We searched 14 crystals of space group F-43m for one with a Fermi velocity of 3.75 ×10⁵ m/s, to within 0.30 ×10⁵ m/s. Candidates were calculated one after the other with PBEsol in Quantum ESPRESSO. From earlier calculations, the volume per atom of each candidate is known. We list these values here.

```
candidate	volume per atom (Å³)
Mn2CoSb	12.85
Li2CuPb	16.02
ZrHfAlPt	17.53
ZrCuHg2	18.19
MnFeCoSn	12.71
Li2GaRh	12.90
MgAgPdSn	17.44
TiNiRuW	13.82
Na2HgSn	23.32
Ni2AuBi	16.19
InCdPtPb	21.35
LiMgPtSn	16.47
GaCoNiCu	11.26
CaLiAlCu	17.78
```

The choice is guided by earlier results for crystals of space group F-43m: those with a larger volume per atom mostly also have a higher Fermi velocity.

The first candidate is GaCoNiCu, whose Fermi velocity comes out as 2.29 ×10⁵ m/s. The result falls short of the target, which points to a crystal with a larger volume per atom. For MnFeCoSn, with 12.71 Å³, the value is 1.53 ×10⁵ m/s. The rule of thumb fails for MnFeCoSn, whose result lies further from the target. The volume per atom alone does not determine the outcome, so we proceed with further candidates. Since the result is too low, we moved to a larger volume per atom and calculated TiNiRuW (13.82 Å³), obtaining 2.22 ×10⁵ m/s. Fitting a straight line to the last two results gives a volume per atom of about 16.28 Å³ for the target. The next candidate is Ni2AuBi (16.19 Å³), the nearest one remaining, which gives 3.64 ×10⁵ m/s. This crystal satisfies the target of 3.75 ×10⁵ m/s, which ends the search.